The task is to find the strain along [100] under uniaxial stress that gives Zr2TiSnTe8 (P2/m) a volume per atom of 29.49 Å³, to within 0.03 Å³. The runs use LDA in CP2K 2026.2. Calculations are available only at the following settings: 0, +1, +2 and +3 %.

At 0 %, the result is 28.93 Å³. The value so far is too low. Since stretching a crystal usually gives it more volume, the next run moves to +2 %, which gives 29.31 Å³. From the last two runs, a linear estimate gives about +2.9 %. The closest available setting, +3 %, yields 29.51 Å³. This lies within the tolerance of the target, so the search ends after three runs.

All runs from this section are collected in the following table in the order they were carried out.

```
strain (%),volume per atom (Å³)
0,28.93
2,29.31
3,29.51
```